### Strain along [001] under uniaxial stress needed for CaSn (Cmcm) to reach a target uniaxial stress

The task was to find the strain along [001] under uniaxial stress at which the uniaxial stress of CaSn (Cmcm) reached -1.52 GPa, within 0.10 GPa. This was determined with WC calculations in SIESTA 5.4.2. Runs were possible only at -2, -1, +1 and +2 %.

The starting point was -1 %. The result was -0.72 GPa. Because more stretching needs more tensile stress, and because the value so far was too high, the search continued with -2 %. This run gave -1.47 GPa. This was within the tolerance, and the search ended after two runs.